**Comparing crystals that contain hafnium against a target bulk modulus**

Among 11 crystals that contain hafnium, we look for one with a bulk modulus of 164.3 GPa, within 6.0 GPa, calculating each candidate separately with PET-OMat-S in UPET 0.3.1. Below, the volume per atom of each candidate is given as found in earlier calculations.

| candidate | structure | volume per atom (Å³) |
|---|---|---|
| CaHfPN | R3m | 16.66 |
| Hf3MoN2 | Cc | 14.43 |
| HfTaC2 | P-4m2 | 14.96 |
| HfCdSeO2 | P4/mmm | 18.33 |
| Hf6AlSiC4 | P-6m2 | 15.03 |
| Zr2Hf3N5 | I4/mmm | 11.84 |
| ZrHfNb2N4 | Pmm2 | 11.40 |
| HfGeO4 | Cmmm | 11.26 |
| HfMoO4 | P2_1 | 11.50 |
| HfAl2 | cubic Laves | 17.33 |
| Hf4Zn3 | P6/mmm | 18.45 |

Within crystals that contain hafnium, those with a larger volume per atom have mostly shown a lower bulk modulus in earlier results, and this guides the search.

The search begins with CaHfPN. Its bulk modulus is 112.4 GPa. Too low. A smaller volume per atom should help, so Hf3MoN2 (14.43 Å³) comes next and yields 202.3 GPa. A linear estimate from the last two results places the target near a volume per atom of 15.37 Å³. The closest remaining candidate is Hf6AlSiC4 (15.03 Å³), which yields 168.4 GPa. This is the crystal that was sought, and no further candidates need to be checked.